Of 10 crystals of two elements, which reaches a density of 11.0 g/cm³, within 0.4 g/cm³? Calculations with PBE in the unnamed code answer this, one candidate at a time. The mean atomic mass of each candidate is already known:

| candidate | mean atomic mass (u) |
|---|---|
| Mg5Se (Cmmm) | 33.42 |
| W2Se (P6_3mc) | 148.88 |
| WMo2 (CdI2 type) | 125.25 |
| Hf3C (P6_3/mmc) | 136.87 |
| FeNi3 (I4/mmm) | 57.98 |
| AgRh2 (P6/mmm) | 104.56 |
| PtS2 (P4_2/nnm) | 86.40 |
| SiC3 (R-3m) | 16.03 |
| Be4Se (Pm-3m) | 23.00 |
| AgPd2 (R-3m) | 106.90 |

Among crystals of two elements, those with a higher mean atomic mass have mostly had a higher density in earlier results, and the search uses this.

For FeNi3, the first candidate, the density is 8.7 g/cm³. The value falls short of the target, so the next candidate has a higher mean atomic mass. AgRh2, at 104.56 u, gives 11.2 g/cm³. The result is within the tolerance. This crystal is the one sought, found after two runs.